The question considered here is which of 11 crystals of two elements has a minimum direct gap of 0.551 eV, within 0.100 eV. The minimum direct gap is calculated for one candidate at a time with LDA in Quantum ESPRESSO. Before these calculations, the structures were relaxed with a different method, PBEsol. The candidates, together with their known mean atomic mass, are as follows:

| candidate | structure | mean atomic mass (u) |
|---|---|---|
| GaP | zinc blende | 50.35 |
| Cs2S3 | Cmc2_1 | 72.40 |
| BP | zinc blende | 20.89 |
| ZrO2 | I4_1/amd | 41.07 |
| SiO2 | I-42d | 20.03 |
| La2O3 | P6/mmm | 65.16 |
| SiO2 | fluorite | 20.03 |
| CuCl | zinc blende | 49.50 |
| AlP | zinc blende | 28.98 |
| SiGe | wurtzite | 50.36 |
| Sc2O3 | R-3c | 27.58 |

The selection is guided by a trend found earlier for crystals of two elements: those with a higher mean atomic mass tend to have a smaller minimum direct gap. The first calculation concerns SiGe, and the result is 0.329 eV. Being too low, this result points to a crystal with a lower mean atomic mass. The choice falls on CuCl (49.50 u), which yields 0.490 eV. Since this result is within the tolerance, the crystal in question is the one looked for.